Calculations with PBE+D4, run in VASP 6.6.1, can tell us at which thickness of a film with (11-20) faces the band gap of AlBN2 (P3m1) comes to 1.895 eV, within a tolerance of 0.040 eV. It helps to keep in mind that the calculations cover just 4.3, 5.7, 7.1 and 8.6 Å, and nothing beyond these settings.

Starting at 5.7 Å, the calculation returns 2.332 eV. The value is above the target, but from one run we cannot yet tell which way the setting should change. A second run at 7.1 Å gives 2.455 eV. Moving in that direction did not help, so we try 4.3 Å on the opposite side and obtain 1.892 eV. That result lies within the tolerance, and the search ends here, after three runs.